Target: a strain normal to the plane of -1.42 % ± 0.20 % for Sc5AlN6 (C2/m), by adjusting the biaxial strain in the (001) plane. Calculations: SevenNet-0, SevenNet 0.13.0. Settings available for runs: -2, -1, +1 and +2 %. Intermediate values are not covered.

We start at +1 % and obtain -0.74 %. The current result is too high, and a crystal that is stretched in a plane usually gets thinner across it. The search therefore moves to +2 % and obtains -1.44 %. That is close enough to the target of -1.42 %, and no further runs are needed. An interpolation between the runs puts the exact value of -1.42 % at about +1.97 %.